For MgTe (wurtzite), we vary the share of Mg replaced by Ga and calculate the lattice parameter c with PBEsol in VASP until it meets 7.390 Å, within 0.006 Å. We can run calculations only at 0, 5.56, 12.5 and 25 %.

The search begins at 0 %, with a result of 7.414 Å. Because the first run already sits at an extreme setting and its value is too high, the search can only move in one direction. The next run takes 5.56 % and yields 7.407 Å. A straight line through the two latest results meets the target near 19.1 %, so the next run uses 25 % and returns 7.073 Å. With the target bracketed by 5.56 % and 25 %, the next setting is 12.5 %, which gives 7.376 Å. The search ends without a match. 5.56 % and 12.5 % are adjacent settings whose results enclose the target of 7.390 Å, but neither lies within the tolerance. The best result comes from 12.5 %, which gives 7.376 Å. Interpolating linearly, the target corresponds to about 9.4 %.

The following table collects every run from this report in the order of execution.

```
share replaced (%)  c (Å)
0                   7.414
5.56                7.407
25                  7.073
12.5                7.376
```